TiB2 (P6/mmm): finding the right pressure for a target density

Looking for the pressure that puts the density of TiB2 (P6/mmm) at 5.20 g/cm³ to within 0.04 g/cm³, using r2SCAN calculations in the unnamed plane-wave code. The available settings are limited to -2, -1, 0, 1.8, 4.2, 9, 18, 30, 45 and 60 GPa, and the answer must be sought among these.

Run 1 at 0 GPa gives 4.52 g/cm³. With the value too low and knowing that pressure raises the density, we step over to 4.2 GPa. That run gives 4.59 g/cm³.

Going by a linear estimate, about 40.8 GPa. The nearest setting is 45 GPa, giving 5.17 g/cm³. This falls within the tolerance of the target, and the search ends after three runs.

The table below collects the runs above, oldest first.

\begin{tabular}{lr}
\hline
pressure (GPa) & density (g/cm³) \\
\hline
0 & 4.52 \\
4.2 & 4.59 \\
45 & 5.17 \\
\hline
\end{tabular}